The density of In2GeS4 (I-4m2) as a function of pressure, with a search for a target value

For In2GeS4 (I-4m2), I want the pressure that puts the density at 4.761 g/cm³, within 0.030 g/cm³. The runs use PET-OMat-S in UPET. Only the settings 0, 2, 4 and 8 GPa can be calculated here.

I start at 0 GPa, which gives 4.581 g/cm³.

So far the result is too low, and pressure raises the density. I therefore tried 4 GPa next and got 4.883 g/cm³.

A linear estimate from the last two runs puts the target near 2.4 GPa, so I run at 2 GPa, the closest available setting. It gives 4.748 g/cm³.

With this, the search is done. The result is within the tolerance, and it took three runs.

Here is the complete set of runs, in the sequence in which I performed them.

| pressure (GPa) | density (g/cm³) |
|---|---|
| 0 | 4.581 |
| 4 | 4.883 |
| 2 | 4.748 |